We now ask which of 13 crystals of four elements has a bulk modulus of 50.6 GPa, within 7.0 GPa. The bulk modulus is calculated with MACE-MPA-0+D3(BJ) in MACE, one candidate at a time. From earlier calculations, the formation energy of each candidate is already known. The values are listed below.

```json
[
  {"candidate": "Na2ZnPbO4", "structure": "C222_1", "formation energy (eV/atom)": -1.4500},
  {"candidate": "LaLuY2O6", "structure": "Pm", "formation energy (eV/atom)": -3.7405},
  {"candidate": "Al3Ga5In2N10", "structure": "Pm", "formation energy (eV/atom)": -0.4261},
  {"candidate": "BaCaZr2O6", "structure": "Fm-3m", "formation energy (eV/atom)": -3.3765},
  {"candidate": "Si2GeSnO8", "structure": "Cmm2", "formation energy (eV/atom)": -2.3281},
  {"candidate": "CdHgTeSe", "structure": "P3m1", "formation energy (eV/atom)": -0.2785},
  {"candidate": "ScSb3Te2Se4", "structure": "R3m", "formation energy (eV/atom)": -0.5935},
  {"candidate": "Cd4Hg2SeS5", "structure": "P3m1", "formation energy (eV/atom)": -0.5001},
  {"candidate": "Cd3Hg3Se5S", "structure": "P3m1", "formation energy (eV/atom)": -0.3926},
  {"candidate": "MgZnCdO3", "structure": "P3m1", "formation energy (eV/atom)": -1.8178},
  {"candidate": "HfSiN2O", "structure": "Cc", "formation energy (eV/atom)": -1.9252},
  {"candidate": "InBi4SbTe9", "structure": "Cm", "formation energy (eV/atom)": -0.2341},
  {"candidate": "KLaAu4O8", "structure": "I-4", "formation energy (eV/atom)": -1.1330}
]
```

The choice is guided by what earlier results show for crystals of four elements. Within this group, a higher formation energy mostly comes with a lower bulk modulus. We start the search with Na2ZnPbO4 and obtain 59.4 GPa. We are above the target, and a crystal with a higher formation energy comes next: KLaAu4O8, at -1.1330 eV/atom. Its result is 90.4 GPa. For KLaAu4O8, the value went the wrong way, contrary to the rule of thumb. The formation energy evidently does not decide everything, and the search goes on. Since the value is too high, the next candidate should have a higher formation energy. We take Al3Ga5In2N10, with -0.4261 eV/atom, which gives 224.0 GPa. The result for Al3Ga5In2N10 moved away from the target, against the rule of thumb, so the formation energy is not all that counts. We continue the search. We are above the target, and a crystal with a higher formation energy comes next: InBi4SbTe9, at -0.2341 eV/atom. Its result is 36.7 GPa. The result is below the target. We therefore choose a candidate with a lower formation energy, namely Cd3Hg3Se5S at -0.3926 eV/atom, and obtain 45.6 GPa. Since this falls within the tolerance, this crystal is the answer, found after five runs.